Which of 11 point defects in crystals that contain nitrogen has a change in volume per atom of 0.319 %, within 0.060 %? To answer this, the change in volume per atom of one candidate after another is calculated with PBEsol in the unnamed code.

The distance to the site's neighbours of each candidate is already known from earlier calculations and is listed in the table below.

| candidate | crystal structure | defect | mean distance to neighbours (Å) |
|---|---|---|---|
| YSc2InN4 | I4/mmm | Pb-doped, cell of 32 atoms | 2.48 |
| Hf3Ge3N8 | Imm2 | C-doped, cell of 28 atoms | 2.14 |
| Mn2Co2N | Cmmm | C-doped, cell of 25 atoms | 1.90 |
| Ta2Mo2CN | I-4m2 | Ti-doped, cell of 30 atoms | 2.11 |
| AlGaPN | R3m | 7.69% Mg | 2.00 |
| Ge3N4 | P6_3/m | 4.17% Ni | 1.86 |
| Zr2HfTi2NbN6 | Amm2 | Sn-doped, cell of 24 atoms | 2.18 |
| Hf3N2O3 | Cmcm | Ti-doped, cell of 32 atoms | 2.03 |
| Nb2W2CN3 | Pm | Mo-doped, cell of 24 atoms | 2.20 |
| Ta3NbN4O4 | Cm | Mo-doped, cell of 48 atoms | 2.02 |
| Sn3P2N2 | P2_1/m | S-doped, cell of 28 atoms | 2.77 |

In earlier results for point defects in crystals that contain nitrogen, candidates with a larger distance to the site's neighbours have mostly had a larger change in volume per atom. This is used here to narrow the choice.

The search starts with Pb-doped YSc2InN4. Its calculated change in volume per atom is 2.276 %. Since the last result is too high, AlGaPN with 7.69% Mg is chosen next for its smaller distance to the site's neighbours of 2.00 Å. The calculation gives -0.202 %. A straight line through the last two results puts the target at a distance to the site's neighbours of about 2.10 Å. Of the candidates left, Ti-doped Ta2Mo2CN (2.11 Å) comes nearest, and it gave 0.338 %. The result falls within the tolerance, so this crystal is the one sought, found after three runs.